Finding a crystal with a given formation energy among crystals of space group Pmmm that contain sulfur

Which of 10 crystals of space group Pmmm that contain sulfur has a formation energy of -0.52 eV/atom, to within 0.03 eV/atom? Calculations with PBE in CP2K, one candidate at a time, answer this.

For every candidate, the mean atomic mass is known in advance and is listed below.

```
candidate	mean atomic mass (u)
NiPt3S4	97
LiGaS2	35
SnPb3Se2S2	120
CaMgSO	28
YCd4SbS3O	77
CaNiSO	37
Sc2ZrAs2S2	56
LiInS2	46
MgZnCd2S4	55
LiAlS2	25
```

In earlier work on crystals of space group Pmmm that contain sulfur, the formation energy has generally been higher where the mean atomic mass is higher, so we pick candidates with that in mind. The first candidate is MgZnCd2S4, and its formation energy comes out as -0.72 eV/atom. This is below the target, so we move to a crystal with a higher mean atomic mass, namely Sc2ZrAs2S2 (56 u), which gives -1.36 eV/atom. For Sc2ZrAs2S2, the result moves away from the target, which the rule of thumb did not lead us to expect. Other factors besides the mean atomic mass must play a part, so the search goes on. Since the value is too low, a crystal with a higher mean atomic mass comes next. That is SnPb3Se2S2, at 120 u, and it yields -0.51 eV/atom. That matches the target of -0.52 eV/atom, and the search stops after three runs.